The question here is which biaxial strain in the (0001) plane gives InN (wurtzite) a density of 6.925 g/cm³, within 0.008 g/cm³. It is answered by a series of PBEsol calculations in Quantum ESPRESSO 7.5. Calculations are available only at the settings 0, +0.5, +1 and +1.5 %.

The initial run is made at 0 % and gives 6.947 g/cm³.

It is established that stretching a crystal usually lowers its density. Since the value so far is too high, the search moved to +1 %, where the calculation gave 6.866 g/cm³.

A linear estimate from the last two results places the target near +0.27 %. The closest setting that can be used is +0.5 %, and it yields 6.906 g/cm³.

No available setting meets the tolerance. The settings 0 % and +0.5 % are neighbours, and the target of 6.925 g/cm³ lies between their results, but neither result is close enough. The closer of the two is +0.5 %, with 6.906 g/cm³. A straight line between the two results reaches the target at about +0.27 %.

The complete sequence of runs is shown in the table that follows, from first to last.

| strain (%) | density (g/cm³) |
|---|---|
| 0 | 6.947 |
| 1 | 6.866 |
| 0.5 | 6.906 |